Goal of this workflow: among 11 crystals that contain tin, find one whose effective electron mass is within 0.03 mₑ of 0.23 mₑ. The candidates are calculated one at a time in VASP 6.6.1 at the PBE level. For reference, the candidates and their band gaps from earlier calculations are:

```
candidate            band gap (eV)
Ba4Zr5SnO15 (Cmmm)             3.1
SnO2 (P6_3/mmc)                1.4
Zr3Si4SnS2O14 (Pm)             1.7
Si9SnC2 (P3)                   0.6
Ga2Cd3SnO8 (Cm)                0.4
CsSnICl2 (P4/mmm)              0.5
KScHfSnO6 (Pm)                 2.5
Cs2SnH6O6 (R-3)                3.5
Ca2HfSnO6 (Amm2)               3.1
CsRb2Sn3Br9 (P-3m1)            0.6
CaZr2SnS6 (P4/mmm)             0.5
```

For crystals that contain tin, earlier calculations suggest that band gap and effective electron mass tend to rise together. The choice of the next candidate follows this trend.

For CsSnICl2, the first candidate, we get 0.10 mₑ.

Too low, so we pick a candidate with a larger band gap. SnO2 has 1.4 eV and gives 0.23 mₑ.

This is the crystal we were looking for, and the search ends here.